Locating the strain along [11-20] under uniaxial stress at which Ga2TeSe (P3m1) reaches a target minimum direct gap

Search over strain along [11-20] under uniaxial stress for Ga2TeSe (P3m1). Goal: minimum direct gap 0.186 eV ± 0.006 eV. Each run uses PBE+D3(BJ) in GPAW. The available settings are limited to -1.6, -0.8, 0 and +0.8 %.

At -0.8 % the result is 0.225 eV. Above target, direction not yet known. A second run at 0 % yields 0.184 eV.

This meets the target of 0.186 eV within tolerance, so no further runs are needed. By interpolation, the value 0.186 eV is reached at about -0.039 %.